The task is to find which of 10 crystals of space group Pmc2_1 that contain nitrogen has a band gap of 1.772 eV, within 0.070 eV. The band gap is calculated for one candidate at a time with r2SCAN in VASP 6.6.1. The candidates and their formation energy, known from earlier calculations, are as follows.

\begin{tabular}{lr}
\hline
candidate & formation energy (eV/atom) \\
\hline
InBPN & -0.18 \\
B2PN & -0.43 \\
GaInN2 & -0.37 \\
Al2PN & -1.01 \\
GaAlN2 & -1.18 \\
WMoN2 & -0.42 \\
InAlN2 & -0.87 \\
Ga2PN & -0.41 \\
AlGaPN & -0.72 \\
AlCdNO & -1.52 \\
\hline
\end{tabular}

The selection relies on a trend seen in earlier results for crystals of space group Pmc2_1 that contain nitrogen: a higher formation energy mostly accompanies a smaller band gap.

The search begins with WMoN2, which gives 0.000 eV. With the value too low, the next choice is GaAlN2, whose formation energy of −1.18 eV/atom is lower. The calculation gives 3.558 eV. A straight line through the last two results places the target at a formation energy of about −0.80 eV/atom. Of the remaining candidates, InAlN2 comes closest, at −0.87 eV/atom, and gives 1.798 eV. The value is within the tolerance of the target, so this is the crystal that was looked for, and three runs were needed.